**Density of PbZrO3 (Amm2) as a function of pressure**

The question addressed here is at which pressure the density of PbZrO3 (Amm2) comes to 7.968 g/cm³ within 0.020 g/cm³. Calculations with PBEsol in Quantum ESPRESSO 7.5 provide the answer. Calculations are available only at the settings 0, 1.5, 3 and 6 GPa.

The first run, at 3 GPa, gives 8.127 g/cm³. The value obtained so far is too high. Since pressure raises the density, the next run uses 1.5 GPa, which gives 8.042 g/cm³. A straight line through the last two runs reaches the target at about 0.2 GPa. The nearest available setting is 0 GPa, which gives 7.955 g/cm³. This satisfies the tolerance, which concludes the search.

The runs are summarized below in the sequence in which they were made.

| pressure (GPa) | density (g/cm³) |
|---|---|
| 3 | 8.127 |
| 1.5 | 8.042 |
| 0 | 7.955 |